The biaxial strain in the (100) plane required for Cu2HgI4 (I-42m) to have a density of 5.88 g/cm³, within a tolerance of 0.01 g/cm³, is found through a series of r2SCAN calculations in VASP. Calculations are available only at the settings -2.4, -1.2, 0, +1.2 and +2.4 %.

The opening run is made at 0 % and gives 5.93 g/cm³.

It is known that stretching a crystal usually lowers its density. As the result so far is too high, the search moves to +2.4 %, where the value is 5.83 g/cm³.

By a linear estimate through the last two points, the target lies at about +1.2 %. The next run therefore uses +1.2 % and gives 5.88 g/cm³.

This value lies within the tolerance of the target, so the search stops here.